For FeNiPt2 (P4/mmm), the aim is to find the biaxial strain in the (110) plane at which the density comes to 14.6 g/cm³, within 0.1 g/cm³, using MACE-MPA-0 calculations in MACE. Within this work, runs are possible at 0, +1, +2 and +3 % and at no other settings.

The first run, at +1 %, gives 15.0 g/cm³. It is known that stretching a crystal usually lowers its density. With the present value too high, the next run therefore uses +2 %, which yields 14.8 g/cm³. A straight line through the last two runs reaches the target at about +3.0 %. The nearest available setting is +3 %, and it gives 14.6 g/cm³. With this value inside the tolerance, the search is complete after three runs.